### Which pressure gives SrTi2PbO6 (P4/mmm) the wanted minimum direct gap

I looked for the pressure that brings the minimum direct gap of SrTi2PbO6 (P4/mmm) to 2.527 eV, within 0.004 eV, using r2SCAN in VASP and trying one setting after another. Runs are possible only at 0, 2, 4 and 6 GPa, so that is the set of settings to choose from.

The first run, at 2 GPa, gave 2.472 eV. This was below the target, but with only one run I could not tell which direction to take, so I tried 0 GPa next and got 2.444 eV.

A linear estimate from the last two runs gives roughly 5.9 GPa, and since 6 GPa is the nearest available setting, I ran that and obtained 2.525 eV. This run, at 6 GPa, gave 2.525 eV, which is close enough to 2.527 eV, and so three runs were enough.